I wanted to find the biaxial strain in the (10-10) plane at which Si3N4 (P6_3/m) has a band gap of 3.95 eV (tolerance 0.01 eV), so I ran VASP 6.6.1 with PBEsol at several settings. I can't choose the setting freely. The runs can be done at -0.5, 0, +0.5 and +1 % and at no other values.

I started at 0 % and got 4.14 eV.

Since the value was too high and one run says nothing about the direction, I checked +1 % too and found 3.95 eV.

Close enough to the target, so I stopped here.